## RbYS2 (R-3m): adjusting pressure to reach a set band gap

We looked for the pressure at which RbYS2 (R-3m) has a band gap of 2.02 eV, to within 0.01 eV, using LDA in Quantum ESPRESSO. The crystal structures had been relaxed with PBEsol before these calculations. Runs were only possible at 0, 0.5, 1 and 2 GPa.

The first run, at 0 GPa, gave 2.07 eV. After the first run at the end of the range gave too high a value, the only settings left were on one side of it. We ran 1 GPa next. The result was 2.02 eV. It lay within the tolerance, and the search stopped there.